## A hunt through crystals that contain tellurium for a given minimum optical phonon frequency

The search covers 9 crystals that contain tellurium. The goal is a minimum optical phonon frequency of 30.0 cm⁻¹, within 3.0 cm⁻¹. One by one, candidates get a vdW-DF-C09 calculation in SIESTA.

Past calculations have worked out the volume per atom for each of these crystals. The table below collects them.

```
candidate	structure	volume per atom (Å³)
CaTe	NiAs type	31.42
Sb2Te2Se	R-3m	30.92
NbTe2	CdI2 type	26.33
NiPdTe4	P2/m	23.53
ZnCdTe2	R3m	31.99
WTe2	P6_3/mmc	25.13
MnTe	NiAs type	21.59
VTe2	CdI2 type	24.87
MgPb2TeSe2	P-3m1	27.94
```

For crystals that contain tellurium, earlier results point one way. When the volume per atom is larger, the minimum optical phonon frequency is mostly lower. That helps decide which candidate to try. For NiPdTe4, the first candidate, the minimum optical phonon frequency is 82.5 cm⁻¹. To bring the value down, we need a larger volume per atom. MgPb2TeSe2 has 27.94 Å³ and gives 53.4 cm⁻¹. A linear estimate points to a volume per atom near 31.49 Å³. The nearest remaining candidate is CaTe, with 31.42 Å³. Its result is 91.7 cm⁻¹. This goes the wrong way. CaTe did not follow the trend, which shows that the volume per atom alone does not decide. We continue. To bring the value down, we need a larger volume per atom. ZnCdTe2 has 31.99 Å³ and gives 32.8 cm⁻¹. That matches the target of 30.0 cm⁻¹. The search ends here, after four runs.